This section identifies which of 13 films with (111) faces has a surface energy of 1.67 J/m², within 0.06 J/m². We calculated candidates one by one with SevenNet-0 in SevenNet 0.13.0. We list below the mean nearest-neighbour distance of each candidate. The values come from earlier calculations.

```
candidate   crystal structure    film  mean nearest-neighbour distance (Å)
HfRh3(111)         Cu3Au type   4.5 Å                                2.656
CrAu3(111)         Cu3Au type   7.0 Å                                2.877
Fe3Si(111)         Cu3Au type   6.2 Å                                2.491
LaIn3(111)         Cu3Au type   5.5 Å                                3.229
SrBi3(111)         Cu3Au type  11.5 Å                                3.395
Li2Te(111)       antifluorite  11.3 Å                                2.790
AlPt3(111)         Cu3Au type   8.9 Å                                2.685
Fe3Pt(111)         Cu3Au type   6.5 Å                                2.492
VZn3(111)          Cu3Au type   4.3 Å                                2.546
FeNi3(111)         Cu3Au type   8.1 Å                                2.448
SrCa3(111)         Cu3Au type   9.7 Å                                3.927
Ru(111)                   fcc   8.7 Å                                2.661
CoCu3(111)         Cu3Au type   8.2 Å                                2.509
```

Earlier results for films with (111) faces show that those with a larger mean nearest-neighbour distance mostly have a lower surface energy. We used this to guide the choice.

The first candidate is Fe3Pt(111). Its surface energy is 1.36 J/m². The result falls short of the target. FeNi3(111), with its smaller mean nearest-neighbour distance of 2.448 Å, gives 1.66 J/m². It is therefore the crystal we were looking for. The search took two runs.